Calculations with AM05 in ABINIT 10.8.3, done one candidate at a time, were used to find which of 13 crystals that contain magnesium has a minimum direct gap of 2.371 eV, within 0.100 eV. Geometries come from an earlier relaxation with PBEsol. For guidance, the known mean atomic mass of every candidate is listed below.

| candidate | structure | mean atomic mass (u) |
|---|---|---|
| Mg2SiO4 | Pnma | 20.1 |
| MgAl2S4 | spinel | 29.5 |
| Mg2ZrTiO6 | Fm-3m | 28.4 |
| Mg4TiSiO8 | F-43m | 21.5 |
| MgBe2N2 | P-3m1 | 14.1 |
| MgPbSeS | P3m1 | 85.6 |
| Mg4SiGeO8 | F-43m | 23.3 |
| Mg2ZnSnO4 | I4mm | 37.1 |
| MgZnO2 | Pm | 30.4 |
| MgZnAl3GaO8 | R3m | 26.3 |
| SrMg2N2 | P-3m1 | 32.8 |
| Mg4TeSeS2 | P3m1 | 46.0 |
| Mg4HfSiO8 | F-43m | 30.8 |

Among crystals that contain magnesium, a higher mean atomic mass has mostly gone with a smaller minimum direct gap in earlier results, so the search uses that. Starting with Mg4SiGeO8, the minimum direct gap comes out as 3.966 eV. Too high. Moving to a higher mean atomic mass, I ran Mg4TeSeS2 (mean atomic mass 46.0 u) and got 1.495 eV. A linear estimate through the last two runs gives about 38.0 u in mean atomic mass. The closest candidate not yet run is Mg2ZnSnO4, at 37.1 u. It gives 2.331 eV. This crystal meets the target within the tolerance. Total: three runs.